# Tuning the lattice parameter c of H9C14NO (P2_1/c) by pressure

Task: find the pressure at which H9C14NO (P2_1/c) has a lattice parameter c of 6.0830 Å (tolerance 0.0200 Å). Calculations are run with optPBE-vdW in VASP 6.6.1. The available settings are limited to 0, 1.5, 3, 4.5 and 6 GPa.

A first run at 3 GPa gives 6.1832 Å.

Because pressure usually shortens the lattice parameters, and the value obtained so far is too high, the search was moved to 4.5 GPa. This run gave 6.0936 Å.

This is within the tolerance, and the search ends.